Which of 13 crystals that contain tin has a Debye temperature of 161 K, within 20 K? We calculate the Debye temperature for one candidate at a time with PET-OMat-S in UPET.

The table below gives the mean nearest-neighbour distance for each candidate, as obtained in earlier calculations.

```json
[
  {"candidate": "ZrWSn2Se8 (C2/m)", "mean nearest-neighbour distance (Å)": 2.63},
  {"candidate": "CuPdSn2 (P-3m1)", "mean nearest-neighbour distance (Å)": 2.70},
  {"candidate": "ZrFe2Sn (Heusler)", "mean nearest-neighbour distance (Å)": 2.70},
  {"candidate": "Ni2Cu3AgSn2 (R3m)", "mean nearest-neighbour distance (Å)": 2.61},
  {"candidate": "CdGeSn4Se3S3 (P2/m)", "mean nearest-neighbour distance (Å)": 2.86},
  {"candidate": "BaSrSn (half-Heusler)", "mean nearest-neighbour distance (Å)": 3.57},
  {"candidate": "AlCu12Sn3 (P-6m2)", "mean nearest-neighbour distance (Å)": 2.60},
  {"candidate": "YPtSn (half-Heusler)", "mean nearest-neighbour distance (Å)": 2.88},
  {"candidate": "SnO2 (Pa-3)", "mean nearest-neighbour distance (Å)": 2.11},
  {"candidate": "Si4SnC5 (P3m1)", "mean nearest-neighbour distance (Å)": 1.91},
  {"candidate": "Ni4CuAgSn2 (R-3m)", "mean nearest-neighbour distance (Å)": 2.57},
  {"candidate": "Ni3Au2Sn2 (Cm)", "mean nearest-neighbour distance (Å)": 2.55},
  {"candidate": "Mg2ZrSnS6 (R3)", "mean nearest-neighbour distance (Å)": 2.54}
]
```

Earlier results for crystals that contain tin show that those with a larger mean nearest-neighbour distance mostly have a lower Debye temperature, and we use this to guide the choice.

SnO2 goes first, with a Debye temperature of 540 K. The result is above the target, so we pick a crystal with a larger mean nearest-neighbour distance. YPtSn, at 2.88 Å, gives 149 K. Its value matches the target of 161 K within the tolerance, so this is the crystal the search was meant to find.